Which of 9 films that contain arsenic has an electron affinity of 4.148 eV, to within 0.030 eV? To answer this, the electron affinity is calculated for one candidate at a time, with PBE in Quantum ESPRESSO. For each candidate, the mean nearest-neighbour distance is already known from previous calculations. These values are collected below.

```json
[
  {"candidate": "AlAs(110)", "crystal structure": "zinc blende", "film": "4.1 Å", "mean nearest-neighbour distance (Å)": 2.41},
  {"candidate": "Ga3AsPN(11-20)", "crystal structure": "P3m1", "film": "7.5 Å", "mean nearest-neighbour distance (Å)": 2.16},
  {"candidate": "In3AsPN(11-20)", "crystal structure": "P3m1", "film": "4.0 Å", "mean nearest-neighbour distance (Å)": 2.32},
  {"candidate": "Nb2AsP(010)", "crystal structure": "Pc", "film": "14.5 Å", "mean nearest-neighbour distance (Å)": 2.53},
  {"candidate": "AlGaSbAs(11-20)", "crystal structure": "P3m1", "film": "4.2 Å", "mean nearest-neighbour distance (Å)": 2.51},
  {"candidate": "Y4CdAs4S(11-20)", "crystal structure": "R3m", "film": "9.0 Å", "mean nearest-neighbour distance (Å)": 2.68},
  {"candidate": "Ga3In2As3N2(100)", "crystal structure": "Imm2", "film": "7.8 Å", "mean nearest-neighbour distance (Å)": 2.27},
  {"candidate": "Ga2InAsP2(100)", "crystal structure": "Imm2", "film": "4.0 Å", "mean nearest-neighbour distance (Å)": 2.38},
  {"candidate": "Ga5AsP4(100)", "crystal structure": "Imm2", "film": "7.9 Å", "mean nearest-neighbour distance (Å)": 2.37}
]
```

Within films that contain arsenic, earlier calculations suggest that a larger mean nearest-neighbour distance usually comes with a smaller electron affinity. That tendency guides which candidate is tried next.

Starting with Ga3In2As3N2(100), we obtain an electron affinity of 4.567 eV.

Since the value exceeds the target, the next candidate should have a larger mean nearest-neighbour distance. This is AlAs(110), at 2.41 Å, which yields 3.684 eV.

The last two results, taken on a straight line, point to a mean nearest-neighbour distance of about 2.34 Å. We therefore take In3AsPN(11-20), whose mean nearest-neighbour distance of 2.32 Å is nearest, and obtain 3.857 eV.

This brings the search to a close after three runs. The target was 4.148 eV, and the results indicate that the wanted crystal should have a mean nearest-neighbour distance between 2.27 Å and 2.32 Å. Since no untried candidate lies between these values, nothing further is computed. The best approach came from In3AsPN(11-20), at 3.857 eV.